To find which of 11 crystals of four elements reaches a mean nearest-neighbour distance of 1.994 Å (within 0.020 Å), I ran PBE in the unnamed code on one candidate after another. These are the candidates and their mean atomic mass, which I already had.

```
candidate   structure  mean atomic mass (u)
Mg2Zn3CdO6         C2                 37.76
Eu2MnCrBi4       Imm2                155.85
Zr2SiGeO8        Cmm2                 34.26
MgSi2SnO7          C2                 28.29
TaAlPb2O6       Fm-3m                 71.83
Ba2YNbO6        Fm-3m                 55.25
La4NiPdO8        C2/m                 60.62
KTi2TaO6         P4mm                 41.18
LaHf2CuO6      P4/mmm                 65.54
Pt5RuSi5Ge         Pm                107.46
BaSrTi2O6        I4mm                 41.67
```

I chose the next candidate using a trend from earlier results: for crystals of four elements, a higher mean atomic mass mostly means a larger mean nearest-neighbour distance. The first candidate is Pt5RuSi5Ge, and its mean nearest-neighbour distance comes out as 2.454 Å. This is too high, so a crystal with a lower mean atomic mass is next: La4NiPdO8, with 60.62 u. It gives 2.145 Å. Fitting a straight line to the last two results, the target should be at a mean atomic mass of roughly 37.73 u. The closest remaining candidate is Mg2Zn3CdO6 (37.76 u), which gives 2.006 Å. That matches 1.994 Å, so this is the crystal I was after, found in three runs.